Matching a wanted substitution energy within potassium-doped crystals

Which of these 14 potassium-doped crystals comes to a substitution energy of 4.587 eV, within 0.200 eV? Each is calculated in turn with PBEsol using the unnamed code. For each candidate, the distance to the site's neighbours is already known from previous calculations:

\begin{tabular}{lrrr}
\hline
candidate & crystal structure & defect & mean distance to neighbours (Å) \\
\hline
Ba2SrSi6 & P-1 & K-doped, cell of 36 atoms & 3.6531 \\
Ba2CaWO6 & I4/m & K-doped, cell of 30 atoms & 3.0024 \\
MoP & WC type & K-doped, cell of 36 atoms & 2.5991 \\
BaSi2 & P6/mmm & K-doped, cell of 36 atoms & 3.4599 \\
Ca5P8 & C2/m & K-doped, cell of 26 atoms & 3.1369 \\
SrRuO3 & Imma & K-doped, cell of 30 atoms & 2.6512 \\
LiO & P6\_3/mmc & K-doped, cell of 32 atoms & 2.2929 \\
SrO2 & Cmcm & K-doped, cell of 36 atoms & 2.6437 \\
SrPt3P & P4/nmm & K-doped, cell of 30 atoms & 3.2576 \\
CsAgF3 & I4/mcm & K-doped, cell of 30 atoms & 3.0550 \\
SrSc2O4 & Cmcm & K-doped, cell of 42 atoms & 2.5989 \\
Ba3Al3Ga2 & P6\_3/mmc & K-doped, cell of 32 atoms & 3.5224 \\
TiO2 & I4\_1/amd & K-doped, cell of 30 atoms & 2.5636 \\
BaSrTi2O6 & Cm & K-doped, cell of 40 atoms & 2.8301 \\
\hline
\end{tabular}

For potassium-doped crystals, previous calculations show a trend: as the distance to the site's neighbours rises, the substitution energy mostly falls. A larger distance to the site's neighbours therefore suggests a lower substitution energy. For K-doped BaSi2, calculated first, the result is 1.642 eV. The last value is too low. A smaller distance to the site's neighbours points to K-doped Ba2CaWO6, at 3.0024 Å, which gives 4.428 eV. This crystal is therefore the one sought, and the search ends after two runs.